We searched 11 crystals that contain selenium for a band gap of 1.281 eV within 0.060 eV, running HSE06@PBE in GPAW on one candidate at a time. All structures had first been relaxed with PBE+D3(BJ).

The known mean atomic mass of all candidates is given below.

| candidate | mean atomic mass (u) |
|---|---|
| GeSnSe2S2 (Cm) | 68.9 |
| Ga3SeS2 (C2/m) | 58.7 |
| Hf3Se2S4 (P3m1) | 91.3 |
| WMoTeSe3 (C2/m) | 107.4 |
| Bi2SeO5 (Aem2) | 72.1 |
| Bi4Te3Se2S (Pm) | 140.9 |
| WMo2Se4S2 (Cm) | 84.0 |
| BiSbSe2I2 (Pmc2_1) | 123.7 |
| LiSe2ClO2 (Imm2) | 38.7 |
| Bi3SbTe4Se2 (Pm) | 141.7 |
| GaIn5Te2Se4 (Cm) | 101.2 |

Among crystals that contain selenium, earlier results had shown that the band gap was mostly smaller where the mean atomic mass was higher. We used this to pick candidates. We started with Bi3SbTe4Se2, which gave 0.330 eV. Since the result was too low, we chose WMoTeSe3, with a lower mean atomic mass of 107.4 u. It gave 1.043 eV. A linear estimate from the last two results gave a mean atomic mass of about 96.0 u. The closest remaining candidate was Hf3Se2S4 (91.3 u), which gave 1.309 eV. With this result the crystal was identified, and the search was complete.